A search over crystals of space group P4/mmm that contain copper for a given Drude plasma energy

The question here is which of 12 crystals of space group P4/mmm that contain copper has a Drude plasma energy of 10.706 eV, within 0.200 eV. The Drude plasma energy is calculated with PBEsol in VASP, one candidate at a time.

We already have the Fermi velocity of each candidate from earlier calculations. I have listed them here:

```
candidate,mean Fermi velocity (×10⁵ m/s)
CuMo,5.670
Cu2AgRh,4.549
TaCu2Rh,2.920
Ta2AlCu,3.539
Ti2CuW,3.315
Ga2InCu,12.055
AlCo2Cu,1.917
Cu2AgIr,5.042
InCuPd2,6.468
InNi2Cu,4.362
NbCu2Ir,3.468
InCu2Au,11.420
```

Among crystals of space group P4/mmm that contain copper, a higher Fermi velocity has mostly gone with a higher Drude plasma energy in earlier results. That helped decide which candidate to try.

The first candidate was InCu2Au, with a Drude plasma energy of 8.493 eV.

The value is too low, so the next choice was Ga2InCu, whose Fermi velocity is higher at 12.055 ×10⁵ m/s. It came out at 10.666 eV.

Since that is close enough to 10.706 eV, this crystal is the one the search was meant to find, and the search ends after two runs.